The question for C (diamond) is at which biaxial strain in the (001) plane its volume per atom reaches 5.776 Å³, within 0.020 Å³. We are answering it with LCBOP calculations in LAMMPS 22 Jul 2025. Runs are only possible at -2.4, -1.2, 0, +1.2 and +2.4 %.

We started at 0 % and got 5.665 Å³. Our current value is too low, and stretching a crystal usually gives it more volume. That tells us which side to search, so the next setting was +2.4 %, giving 5.905 Å³. From the last two points, a straight line hits the target at roughly +1.1 %. The closest setting on offer is +1.2 %, with a result of 5.785 Å³. This is close enough to the target of 5.776 Å³, and we stop after three runs.